**Selecting from magnesium vacancies in crystals that contain sulfur by defect formation energy**

The target is a defect formation energy of 5.58 eV, within 0.06 eV. The candidates are 15 magnesium vacancies in crystals that contain sulfur. Each run uses PBEsol in VASP 6.6.1 on one candidate.

Previous calculations provide the maximum shift of a host atom of all candidates. The table below lists them.

<table>
<tr><th>candidate</th><th>crystal structure</th><th>defect</th><th>max. shift of a host atom (Å)</th></tr>
<tr><td>MgCdSeS</td><td>Pmm2</td><td>Mg vacancy (site 1 of 3), cell of 23 atoms</td><td>0.255</td></tr>
<tr><td>MgCd2S3</td><td>P3m1</td><td>Mg vacancy, cell of 23 atoms</td><td>0.168</td></tr>
<tr><td>MgZn2CdS4</td><td>P3m1</td><td>Mg vacancy, cell of 31 atoms</td><td>0.078</td></tr>
<tr><td>Mg2Zn4Te3S3</td><td>P3m1</td><td>Mg vacancy (site 2 of 2), cell of 35 atoms</td><td>0.273</td></tr>
<tr><td>Mg6SO5</td><td>P2/m</td><td>Mg vacancy (site 2 of 4), cell of 23 atoms</td><td>0.471</td></tr>
<tr><td>MgAg2SiS4</td><td>I-4</td><td>Mg vacancy, cell of 31 atoms</td><td>0.213</td></tr>
<tr><td>MgZn2SeS2</td><td>P3m1</td><td>Mg vacancy, cell of 23 atoms</td><td>0.148</td></tr>
<tr><td>Mg2ZnCdS4</td><td>R3m</td><td>Mg vacancy (site 2 of 2), cell of 31 atoms</td><td>0.074</td></tr>
<tr><td>Mg6Te2SeS3</td><td>Pmm2</td><td>Mg vacancy (site 5 of 6), cell of 23 atoms</td><td>0.252</td></tr>
<tr><td>Mg6TeSe3S2</td><td>P3m1</td><td>Mg vacancy (next to 3 Se and 1 Te), cell of 47 atoms</td><td>0.421</td></tr>
<tr><td>MgHgS2</td><td>R3m</td><td>Mg vacancy, cell of 27 atoms</td><td>0.216</td></tr>
<tr><td>MgZn3S4</td><td>P3m1</td><td>Mg vacancy, cell of 31 atoms</td><td>0.122</td></tr>
<tr><td>MgZnSeS</td><td>P3m1</td><td>Mg vacancy, cell of 35 atoms</td><td>0.342</td></tr>
<tr><td>Mg4Se3S</td><td>Pm</td><td>Mg vacancy (site 4 of 4), cell of 31 atoms</td><td>0.204</td></tr>
<tr><td>Mg4CdS5</td><td>R3m</td><td>Mg vacancy (site 2 of 4), cell of 29 atoms</td><td>0.068</td></tr>
</table>

The choice of candidates is guided by earlier results. For magnesium vacancies in crystals that contain sulfur, those with a larger maximum shift of a host atom mostly have a lower defect formation energy. The search starts with the Mg vacancy in Mg6Te2SeS3. The result is 5.40 eV. The target is higher than this. A smaller maximum shift of a host atom is needed. The Mg vacancy in MgHgS2, with 0.216 Å, yields 5.45 eV. A straight line through the last two results puts the target at a maximum shift of a host atom of about 0.122 Å. Among the remaining candidates, the Mg vacancy in MgZn3S4 comes nearest, at 0.122 Å. It gives 5.48 eV. The result is too low. So the search turns to a smaller maximum shift of a host atom. The choice is the Mg vacancy in MgZn2CdS4, at 0.078 Å. Its result is 5.59 eV. The Mg vacancy in MgZn2CdS4 gives 5.59 eV, close enough to 5.58 eV. No further candidate is needed.